### Searching among films that contain antimony for a chosen electron affinity

Here 13 films that contain antimony are screened for an electron affinity of 3.72 eV, within 0.03 eV. The electron affinity of each candidate is computed separately with LDA in SIESTA 5.4.2. The geometries used here come from an earlier relaxation with PBE.

Earlier calculations provide the band gap of the candidates. The following table summarises them.

\begin{tabular}{lrrr}
\hline
candidate & crystal structure & film & band gap (eV) \\
\hline
GaSb(110) & zinc blende & 17.6 Å & 0.328 \\
Bi2Sb2Te5Se(010) & Cm & 6.4 Å & 0.409 \\
GaAlSb2(010) & Cm & 11.0 Å & 0.609 \\
GaIn2Sb2As(11-20) & P3m1 & 4.5 Å & 1.193 \\
Al2InSb3(11-20) & P3m1 & 4.5 Å & 1.367 \\
In5Sb2As3(100) & Imm2 & 6.8 Å & 0.465 \\
AlGaInSb3(11-20) & P3m1 & 9.0 Å & 0.769 \\
Al3GaSb3As(11-20) & R3m & 4.3 Å & 1.519 \\
Ga3InSb4(11-20) & R3m & 8.9 Å & 0.590 \\
Al2GaSb3(11-20) & P3m1 & 8.8 Å & 0.771 \\
Ga3SbAs2(010) & Imm2 & 12.6 Å & 0.518 \\
BaMg2Sb2(10-11) & P-3m1 & 11.2 Å & 0.839 \\
Ga5SbAs2P2(11-20) & R3m & 4.1 Å & 1.560 \\
\hline
\end{tabular}

Earlier results for films that contain antimony point to a relation between band gap and electron affinity. A larger band gap mostly comes with a smaller electron affinity. The search is guided by this relation. The search starts with GaAlSb2(010), which gives 4.15 eV. The result is above the target. The next candidate, Al2InSb3(11-20), has a larger band gap of 1.367 eV and gives 3.74 eV. This crystal is therefore the one that was sought.